### Search of crystals of space group F-43m for a wanted Drude plasma energy

To find a crystal among 11 crystals of space group F-43m with a Drude plasma energy of 5.0 eV (within 0.1 eV), I calculated candidates one at a time using PBEsol in VASP.

The table below lists the volume per atom of each candidate, as known from earlier calculations.

| candidate | volume per atom (Å³) |
|---|---|
| TiCu4Ru | 12.32 |
| TiCu4Ag | 12.98 |
| Li2InPd | 15.70 |
| Li2InRh | 15.07 |
| AlCoCuIr | 12.24 |
| Li2GaRh | 12.93 |
| Li2AlRh | 13.07 |
| TiAlIrW | 14.55 |
| AlCoCuRh | 12.08 |
| Li2PdSb | 15.58 |
| InCu4Sn | 14.85 |

Among crystals of space group F-43m, a larger volume per atom mostly goes with a higher Drude plasma energy, at least in earlier results. That is a useful guide here.

A first run on Li2InPd yields 7.2 eV. That is too high, so a crystal with a smaller volume per atom comes next: Li2AlRh, whose volume per atom is 13.07 Å³. It gives 6.6 eV. With the last result too high, AlCoCuRh follows (volume per atom 12.08 Å³, which is smaller), and it gives 4.6 eV. A straight line through the last two results puts the target at a volume per atom of about 12.28 Å³. Of those left, AlCoCuIr comes nearest (12.24 Å³), and it gives 5.0 eV. It falls within the tolerance, so the crystal has been found.